Among 9 crystals of space group Cmcm that contain molybdenum, which reaches a formation energy of −0.1532 eV/atom to within 0.0200 eV/atom? Calculations with MACE 0.3.16 at the MACE-MPA-0 level, one crystal at a time, decide it. Earlier calculations give the volume per atom of each candidate:

| candidate | volume per atom (Å³) |
|---|---|
| W3Mo | 15.93 |
| NiMo3B3 | 10.29 |
| MoB | 10.39 |
| AlMoB | 11.53 |
| TaMo2 | 16.43 |
| Mo3B | 13.12 |
| MoSiGe | 14.47 |
| V3Mo | 13.96 |
| Ta3Mo | 17.53 |

Following earlier results for crystals of space group Cmcm that contain molybdenum, in which a larger volume per atom mostly came with a higher formation energy, the choice is made accordingly.

The first candidate is Ta3Mo, with a formation energy of −0.0801 eV/atom. Since the value is too high, we pick TaMo2 with its smaller volume per atom (16.43 Å³) and obtain −0.1604 eV/atom. At −0.1604 eV/atom, TaMo2 satisfies the target of −0.1532 eV/atom after two runs.